## Which of the point defects in crystals that contain bromine has the wanted change in volume per atom

Problem: which of 10 point defects in crystals that contain bromine has a change in volume per atom of −1.09 %, to within 0.09 %? We calculate the change in volume per atom with PET-OMat-S+D3(BJ) in UPET, one candidate at a time.

Before starting, it helps to collect what earlier calculations tell us about the distance to the site's neighbours of each candidate:

```
candidate      crystal structure                      defect  mean distance to neighbours (Å)
SbSeBr                      Pnma   I-doped, cell of 24 atoms                            3.138
Bi2BrClO2                   P4mm  Cd-doped, cell of 24 atoms                            2.374
La2Br3Cl3                     Pm                    8.33% Se                            3.360
InBrO                       Pmmn                     12.5% S                            2.501
BiSbSe2Br2                P2_1/m  As-doped, cell of 24 atoms                            2.717
Ti2BrN2Cl                    R3m  Se-doped, cell of 24 atoms                            2.797
Rb3KSe2Br6Cl6                R3m  Pt-doped, cell of 36 atoms                            2.420
CsK3Br4                    Im-3m  Cl-doped, cell of 32 atoms                            3.467
MoTe4Br                      P-1  Bi-doped, cell of 24 atoms                            2.960
Rb2SnBr6                   Fm-3m  In-doped, cell of 36 atoms                            2.696
```

In earlier work on point defects in crystals that contain bromine, crystals with a larger distance to the site's neighbours mostly had a larger change in volume per atom. We rely on this trend, within point defects in crystals that contain bromine, to pick the next candidate.

The first calculation, for I-doped SbSeBr, gives 1.24 %.

That is too high, so the next candidate has a smaller distance to the site's neighbours: Pt-doped Rb3KSe2Br6Cl6, with 2.420 Å. It gives −1.04 %.

We have found the crystal we were looking for, after two runs.